Reaching a set effective electron mass in LaMnSbO (P4/nmm) by changing the pressure

Target: an effective electron mass of 3.634 mₑ for LaMnSbO (P4/nmm), with a tolerance of 0.100 mₑ. We vary the pressure and calculate each case with r2SCAN+rVV10 in the unnamed code. We used structures already relaxed with r2SCAN and did not relax them again. The available runs are at 0, 2, 4 and 6 GPa only.

Starting from 0 GPa, we obtain 3.103 mₑ. The first run used a setting at the end of the range. Its result was too low. Only settings on one side remain. The next run uses 4 GPa. It gives 4.329 mₑ. A linear estimate through the last two runs points to about 1.7 GPa. We run the nearest setting, 2 GPa, and obtain 3.662 mₑ. That is inside the tolerance. No further runs are needed.